For Cd7Si (P4/mmm), I determine with PET-MAD-S 1.6 calculations in UPET the strain along [001] under uniaxial stress at which the volume per atom comes to 20.748 Å³ within 0.006 Å³. For this question I was limited to -0.5, 0, +0.5 and +1 %.

I start at 0 % and obtain 20.766 Å³. At this point my result was too high. It is known that stretching a crystal usually gives it more volume, so the next setting I chose was -0.5 %, and it yielded 20.735 Å³. No setting met the target. The target of 20.748 Å³ lies between the results for -0.5 % and 0 %, which are neighbouring settings, but neither result is within the tolerance. The closest is -0.5 %, with 20.735 Å³. A linear interpolation between the two suggests the target would be reached at about -0.29 %.